# Finding the strain along [001] under uniaxial stress that gives NaSi (C2/c) a chosen transverse strain

Let's find the strain along [001] under uniaxial stress at which the transverse strain of NaSi (C2/c) hits 0.19 %, within 0.04 %. We use SIESTA 5.4.2 with PBEsol for each run. The settings we can run are -2, -1, +1 and +2 %, and those are the only ones available to us.

Starting at -2 %, we get 0.38 %. The result is too high. It helps to recall that a crystal that is stretched in one direction usually shrinks across it. Following that, we try +1 %, which gives -0.24 %. From the last two runs, a linear estimate says about -1.1 %. We go to -1 %, as close as we can get, and the result is 0.21 %. That is within the tolerance, and the search stops after three runs.